The question addressed here is which biaxial strain in the (001) plane gives MoSi2 (I4/mmm) an in-plane stress of 4.6 GPa, with a tolerance of 1.0 GPa. The answer is obtained from rVV10 calculations in VASP. Calculations are available only at the following settings: -2.4, -1.2, +1.2 and +2.4 %.

A first calculation is carried out at -2.4 %. It gives -11.9 GPa. With the value too low, the relation that more stretching needs more tensile stress determines the side on which to continue. The run at +1.2 % returns 5.1 GPa. This result is within the tolerance, and the search ends after two runs. Interpolation between the calculated points places the exact value of 4.6 GPa at approximately +1.09 %.